Calculations with PBEsol in the unnamed plane-wave code were made, one candidate at a time, to find which of 9 crystals that contain niobium had a mean nearest-neighbour distance of 2.76 Å within 0.03 Å.

The table below lists the known mean atomic mass of each candidate.

```
candidate           mean atomic mass (u)
ZrHfNb2N4 (Cmmm)                      64
Ta3NbC2N2 (I4/mmm)                    86
GdNbO4 (I4_1/a)                       52
ErNb (WC type)                       130
TaNb2VC4 (I-4m2)                      58
ZrTi2NbB8 (Cmmm)                      31
Ti3NbN4 (Pmmm)                        37
Ta6Nb (R-3)                          168
TaNbMo2 (Heusler)                    116
```

Previous results for crystals that contain niobium indicated that the mean nearest-neighbour distance mostly rose with the mean atomic mass, those with a higher mean atomic mass having a larger mean nearest-neighbour distance. The search followed this.

For Ta6Nb, the first candidate, the mean nearest-neighbour distance came out as 2.83 Å.

The result was too high. Next came ErNb, with a lower mean atomic mass of 130 u, which gave 3.08 Å.

Against the rule of thumb, ErNb took the result further from the target. The mean atomic mass was clearly not the only factor, and the search continued. Being too high, the result pointed to a lower mean atomic mass. Ta3NbC2N2 (86 u) was calculated next and gave 2.20 Å.

From the last two results, a linear estimate placed the target near a mean atomic mass of 114 u. The candidate closest to this, TaNbMo2 with 116 u, gave 2.77 Å.

This was the crystal that was sought, and the search stopped after four runs.